## Determination of the biaxial strain in the (001) plane at which Fe2NiPd (P4/mmm) attains a prescribed density

For Fe2NiPd (P4/mmm), the biaxial strain in the (001) plane is sought at which a density of 9.419 g/cm³ is obtained, with a tolerance of 0.020 g/cm³. All runs were carried out with PBEsol in VASP. Runs are possible at -1.5, 0, +1.5 and +3 % only, and no other settings were considered.

Starting at 0 %, the calculation yields 9.567 g/cm³. The last value was found to be too high. This points to the side of +3 %, because stretching a crystal usually lowers its density, and a value of 9.296 g/cm³ was obtained with that setting.

The straight line through the two latest values crosses the target at roughly +1.6 %. Accordingly, +1.5 % is chosen as the nearest available setting, and 9.425 g/cm³ is obtained. This is within the tolerance of the target, 9.419 g/cm³, and the search was ended after three runs.